## Locating a desired effective hole mass among crystals that contain gallium

To find a crystal with an effective hole mass of 1.68 mₑ (tolerance 0.05 mₑ) among 10 crystals that contain gallium, we calculated candidates individually with PBEsol in VASP. For the geometries, we relied on an earlier relaxation with PBE. Below, the candidates are listed together with their band gap, taken from earlier calculations.

| candidate | structure | band gap (eV) |
|---|---|---|
| GaIn2BiO6 | R3 | 1.96 |
| YSc2Al2GaN6 | C2 | 1.13 |
| GaInTeSe | C2 | 0.36 |
| AlGaSe3 | Cc | 1.19 |
| Zn2GaIn3O8 | Cm | 0.71 |
| GaInB2N4 | P3m1 | 0.88 |
| ScAlGa2N4 | P-42m | 2.36 |
| AlGaIn2O6 | R3 | 1.91 |
| YSc4Ga2InN8 | C222 | 1.14 |
| AlGa2As2P | P3m1 | 0.72 |

Guided by earlier results for crystals that contain gallium, candidates were chosen on the basis that a larger band gap mostly goes with a larger effective hole mass among them.

Starting with Zn2GaIn3O8, we obtain an effective hole mass of 0.76 mₑ. The result falls short of the target. Moving to a larger band gap, we calculated AlGaSe3 (1.19 eV) and obtained 1.15 mₑ. From the last two results, a straight line meets the target at a band gap of roughly 1.84 eV. Among those left, AlGaIn2O6 is nearest with 1.91 eV, and its result is 1.69 mₑ. Accordingly, this is the crystal being sought, found after three runs.